# Searching over the biaxial strain in the (001) plane for a wanted maximum zone-centre phonon frequency without LO shift of GaInSbAs (Pmm2)

Our goal is a maximum zone-centre phonon frequency without LO shift of 221.47 cm⁻¹ for GaInSbAs (Pmm2), within 0.80 cm⁻¹, and the setting we can change is the biaxial strain in the (001) plane. We find it by running PET-MAD-S 1.6 calculations in UPET. We cannot choose any setting we like here. The only ones we can run are -2.4, -1.2, 0, +1.2 and +2.4 %.

We begin at 0 %. This first run gives 225.60 cm⁻¹. The value is above the target. With only one result, we do not yet know which direction lowers it, so we try +2.4 % next and get 217.40 cm⁻¹. If we draw a straight line through the last two results, it meets the target at roughly +1.2 %. We take the closest available setting, +1.2 %, and get 221.23 cm⁻¹. This is close enough to the target of 221.47 cm⁻¹, so the search ends after three runs.